The target was a minimum direct gap of 3.22 eV, within 0.01 eV, for NaLiSn4Cl10 (I422), to be reached by choosing the pressure. The calculations were done with r2SCAN in VASP 6.6.1. No runs were possible at settings other than 0, 2, 4 and 6 GPa.

At 0 GPa, the first result was 3.24 eV.
Because the first run had already used an extreme setting and its value was too high, the search could only move in one direction. The next run used 2 GPa, which gave 3.19 eV.
Since 0 GPa and 2 GPa are neighbouring settings and their results enclosed 3.22 eV, no further runs were possible. Neither was within the tolerance. The closest value, 3.24 eV, came from 0 GPa, and a straight line between the two results reached the target at about 0.8 GPa.